**Locating the pressure at which Ge4Te3Se (Pm) attains a prescribed band gap**

We ask what pressure brings the band gap of Ge4Te3Se (Pm) to 0.15 eV, allowing a deviation of 0.02 eV. The answer is sought through calculations with r2SCAN in VASP. Runs are possible at no settings other than 0, 2, 4 and 6 GPa, so the question can be answered only to within the spacing of this set.

A first calculation at 2 GPa yields 0.36 eV. Being too high, this calls for a change of setting, but its direction cannot be told from one run. A second run at 4 GPa gives 0.24 eV. A straight line through the last two runs reaches the target at about 5.5 GPa. The nearest available setting is 6 GPa, which gives 0.16 eV. With this value inside the tolerance, the search comes to an end.